We look for the number of layers that brings the band gap of SnO (P4/nmm) to 0.264 eV, within 0.100 eV, using LDA calculations in SIESTA 5.4.2. Only the settings 1, 2, 3 and 5 layers are available for runs.

A first run at 1 layer yields 2.996 eV. Since the first run sat at one end of the range and came out too high, only the settings on the opposite side are left. 3 layers is next and gives 0.295 eV. The result is close enough to 0.264 eV, and the search is complete after two runs.